**Locating the biaxial strain in the (001) plane that yields a desired strain normal to the plane for Ca3PbF8 (Cmmm)**

At which biaxial strain in the (001) plane does the strain normal to the plane of Ca3PbF8 (Cmmm) reach -1.6 %, within 0.3 %? We answer this with PBE calculations in GPAW 26.7.0. No setting other than -3, -1.5, +1.5 and +3 % can be sampled.

Starting from -1.5 %, the calculation gives 1.6 %. +1.5 % is chosen next because the value is too high and a crystal that is stretched in a plane usually gets thinner across it. This run gives -1.5 %. The result is close enough to the target of -1.6 %, so no further runs are needed.